Target: a density of 5.24 g/cm³ for CdSnAs2 (I-42d), with a tolerance of 0.04 g/cm³. We vary the share of As replaced by P and calculate each case with PBE in the unnamed plane-wave code. Any run has to use one of 0, 25, 50, 75 and 100 %. Settings in between are not available.

The first run, at 0 %, gives 5.38 g/cm³. The first run used an end of the available range and gave a value above the target. Only settings on one side remain, so 50 % is run next. It gives 5.04 g/cm³. Fit a straight line to the last two results and the target lands at roughly 21 %. At 25 %, the nearest setting, we get 5.22 g/cm³. The result matches 5.24 g/cm³ within the tolerance, which ends the search after three runs.